Using SevenNet 0.13.0 with SevenNet-0, we determined which shear strain between [100] and [010] brings the mean nearest-neighbour distance of ZrHf2MoC4 (C2/m) to 2.237 Å, allowing a deviation of 0.002 Å. Runs are available at 0, +1.5, +3 and +4.5 % and at no other settings.

A calculation at 0 % gives a value of 2.269 Å. Since the first run was made at an extreme setting and the value obtained was too high, the remaining settings all lie on one side. Of these, +3 % is the next, and it gives 2.248 Å. A linear estimate based on the last two points places the target near +4.6 %. We therefore ran at +4.5 %, the closest setting available, and obtained 2.236 Å. As this falls within the tolerance, the search stops, having taken three runs in total.